### Finding the biaxial strain in the (0001) plane that gives AlN (wurtzite) its desired c-axis lattice thermal conductivity at 300 K

Calculations with PBEsol, performed in Quantum ESPRESSO 7.5, are used to locate the biaxial strain in the (0001) plane at which AlN (wurtzite) has a c-axis lattice thermal conductivity at 300 K of 306 W/(m K), within 3 W/(m K). Within this study, a crystal can be computed at -2.25, -1.5, -0.75 and 0 % only.

The search begins at 0 %, where the result is 287 W/(m K). The search began at the very edge of the available settings, and that first result fell short. The next step was therefore -0.75 %, and it produced 305 W/(m K). That is close enough to the target of 306 W/(m K), so the search stops after two runs.